**AlAs (zinc blende): finding the share of As replaced by Sb that gives the wanted Young's modulus**

Target: a Young's modulus of 76.42 GPa for AlAs (zinc blende), within 1.00 GPa. To get there, the share of As replaced by Sb is changed and each run is calculated in SIESTA 5.4.2 with PBE+D3(BJ). The available settings are 0, 25, 50, 75 and 100 %, and no others can be run.

At 25 % the result is 95.32 GPa. Since the value is too high and the trend is unknown, a test run follows at 0 %: 102.02 GPa. On a linear estimate the target lies at about 96 %. The closest setting that can be run is 100 %: 76.90 GPa. Result accepted: 100 % gives 76.90 GPa, close enough to 76.42 GPa, after three runs.

Each run from the steps above appears here in sequence.

| share replaced (%) | Young's modulus (GPa) |
|---|---|
| 25 | 95.32 |
| 0 | 102.02 |
| 100 | 76.90 |